The task is to find, among 11 crystals of space group Fm-3m that contain hydrogen, a crystal with a longitudinal speed of sound of 2.54 km/s, give or take 0.10 km/s. Calculations with PBEsol, carried out in Quantum ESPRESSO 7.5, are made for one candidate after another. For each candidate, the mean atomic mass is known in advance, as shown in the following table.

| candidate | mean atomic mass (u) |
|---|---|
| Mg2RuH6 | 17 |
| Na2PtH6 | 27 |
| Ca2RuH6 | 21 |
| Ca2FeH6 | 16 |
| Rb2PtH6 | 41 |
| Ca2OsH6 | 31 |
| Sr2RuH6 | 31 |
| K2PtH6 | 31 |
| Sr2FeH6 | 26 |
| BaCaLi2H6 | 20 |
| Ba2RuH6 | 42 |

Since earlier results for crystals of space group Fm-3m that contain hydrogen show that a higher mean atomic mass mostly goes with a lower longitudinal speed of sound, the mean atomic mass of each candidate serves as a guide in choosing which one to try.

1. Taking BaCaLi2H6 first, we obtain 6.04 km/s.
2. Since the value lies above the target, we turn to a crystal with a higher mean atomic mass, namely Rb2PtH6 with 41 u, and obtain 2.50 km/s.

This crystal is therefore the one the search was looking for.